# Finding a crystal with a given longitudinal speed of sound among crystals that contain cobalt

Using PET-OMat-S in UPET, we look through 11 crystals that contain cobalt one by one for a longitudinal speed of sound of 5.31 km/s, within 0.07 km/s. We already have the volumes per atom of all the candidates from earlier work:

| candidate | structure | volume per atom (Å³) |
|---|---|---|
| Ga4Co6Ge3Sn | C2 | 13.925 |
| FeCo2S4 | C2/m | 13.669 |
| HfCo | CsCl type | 15.747 |
| CoRh | NiAs type | 12.737 |
| Mn2CoNi | P4/mmm | 12.047 |
| MnCo2Pd2 | R3m | 13.362 |
| Mn2GaCo4Si | P4/nmm | 11.399 |
| Mn4Co3Pd | P4/mmm | 12.514 |
| NbCo3 | Cu3Au type | 12.102 |
| TaAlCoPt | P4mm | 14.115 |
| YCoO3 | cubic perovskite | 10.326 |

The choice is guided by earlier results for crystals that contain cobalt, in which candidates with a larger volume per atom mostly have a lower longitudinal speed of sound.

A first calculation, for MnCo2Pd2, yields a longitudinal speed of sound of 4.76 km/s.

The value falls short of the target, which points to a smaller volume per atom. The next candidate is Mn4Co3Pd, with 12.514 Å³, giving 5.95 km/s.

The linear estimate from the last two results is a volume per atom of about 12.970 Å³. The closest remaining candidate is CoRh, at 12.737 Å³, which gives 5.05 km/s.

The results gathered so far, together with the search rule, narrow the volume per atom of the wanted crystal to between 12.514 Å³ and 12.737 Å³. As there are no untried candidates in that range, the search ends here. The closest we got was CoRh's value of 5.05 km/s.